Problem: find the biaxial strain in the (11-20) plane for which the calculated density of AlInSbP (P3m1) lies within 0.01 g/cm³ of 4.43 g/cm³. Method: PBE, in VASP. Only the following settings are available for runs: -3, -2, -1 and 0 %.

The run at 0 % comes first and gives 4.37 g/cm³. The value so far is too low. Since stretching a crystal usually lowers its density, the next setting should be −1 %. The run at −1 % gives 4.43 g/cm³. Since this is within the tolerance, the search is finished after two runs.